Among 12 films that contain silicon, a crystal with an ionisation energy of 7.894 eV, within 0.200 eV, is sought. Candidates are calculated one after the other with PBE in SIESTA 5.4.2. Before the values were calculated, the structures were relaxed with PBEsol. The band gap of each candidate, as known from earlier calculations, is listed in the following table.

| candidate | crystal structure | film | band gap (eV) |
|---|---|---|---|
| SiGe(100) | Imm2 | 3.9 Å, H-capped | 2.17 |
| MgSiN2(100) | Pna2_1 | 5.3 Å | 2.51 |
| Si2GeC(010) | Cm | 3.5 Å | 0.89 |
| SiO2(001) | rutile | 9.4 Å | 2.31 |
| SiC(10-10) | wurtzite | 13.3 Å, H-capped | 2.62 |
| TaSiC2(11-20) | R3m | 6.4 Å | 0.17 |
| ZrSiC2(11-20) | R3m | 6.6 Å | 0.73 |
| SnSiO4(010) | Cmmm | 12.9 Å | 1.48 |
| ZnSiN2(11-20) | R3m | 6.1 Å | 1.52 |
| SrCaSi(001) | Pnma | 13.5 Å | 0.58 |
| Si5C(100) | I-4m2 | 5.4 Å, H-capped | 0.32 |
| SiGeO4(100) | Pmn2_1 | 5.6 Å | 2.71 |

Earlier results for films that contain silicon show that those with a larger band gap mostly have a higher ionisation energy. This trend is used to guide the choice of candidates. A first calculation was made for ZrSiC2(11-20), giving 3.259 eV. Since the result was too low, SiC(10-10) was chosen next for its larger band gap of 2.62 eV. A value of 4.937 eV was obtained. To bring the result up, a candidate with a larger band gap is needed. The next calculation is for SiGeO4(100), with a band gap of 2.71 eV, and gives 7.945 eV. This crystal is therefore taken to be the one sought, and the search is concluded after three runs.